Calculations with r2SCAN, run in VASP 6.6.1, were set up to find the pressure at which the density of Mg4CBr4 (I4/mmm) reached 4.07 g/cm³, give or take 0.02 g/cm³. Only a fixed set of settings was available for the simulations: 0, 1.5, 3 and 6 GPa.

Starting at 0 GPa, the calculation returned 3.98 g/cm³. The value so far was too low. Since pressure raises the density, the next run used 3 GPa, which gave 4.17 g/cm³.

A straight line through the last two runs reached the target at about 1.4 GPa. The nearest available setting was 1.5 GPa, which gave 4.08 g/cm³. This result fell within the tolerance, so no further runs were needed. In all, the search took three runs.